The aim was to identify which of 10 crystals of three elements had a minimum direct gap of 5.00 eV within 0.10 eV. Candidates were calculated one after the other with PBEsol+D3(BJ) in GPAW. The crystal structures had been relaxed with PBE+D3(BJ) before these calculations.

The table below gives the known mean atomic mass of each candidate.

```
candidate	mean atomic mass (u)
Mg2BrCl3 (C2/m)	39.14
CdPb3O4 (P4mm)	99.75
GaCuBr4 (P2/m)	75.48
NaBBr4 (Cmcm)	58.90
AlBiO3 (R-3)	56.79
Sn2SeS3 (Pmc2_1)	68.76
Ga8Se7S (P3m1)	71.42
Sn4Se3S5 (P3m1)	72.67
InAuCl4 (C2/m)	75.60
Al4Se3S (P3m1)	47.11
```

Earlier results for crystals of three elements showed that those with a higher mean atomic mass mostly had a smaller minimum direct gap. This trend guided the choice of candidates. The calculation for CdPb3O4, the first candidate, yielded 1.51 eV. Since the value fell short of the target, the next candidate was chosen with a lower mean atomic mass. The calculation for Sn2SeS3 (68.76 u) yielded 0.74 eV. The value for Sn2SeS3 did not follow the rule of thumb and lay further from the target. The mean atomic mass alone thus did not decide the outcome, and the search proceeded. To raise the result, we selected Mg2BrCl3, whose mean atomic mass of 39.14 u was lower, and obtained 5.02 eV. This crystal was accordingly the one sought, and no further candidates were examined after three runs.